# Finding the biaxial strain in its plane that gives TaSnSe4 (single layer) the wanted work function

This entry searches for the biaxial strain in its plane at which the work function of TaSnSe4 (single layer) is 5.24 eV, allowing 0.01 eV. AM05 calculations in SIESTA 5.4.2 supply the values. The setup allows runs at -1, 0, +1 and +2 %, with no settings in between or beyond these.

I start at +1 %, which gives 5.37 eV. The value is too high, but one point does not show the direction. I try 0 % next, which gives 5.31 eV. Linearly, the last two runs point to about -1.2 %. The run at -1 %, as close as the settings allow, gives 5.24 eV. The target of 5.24 eV is now met within the tolerance, so the search ends after three runs.

The table below lists all runs described above, in the order in which they were made.

| strain (%) | work function (eV) |
|---|---|
| 1 | 5.37 |
| 0 | 5.31 |
| -1 | 5.24 |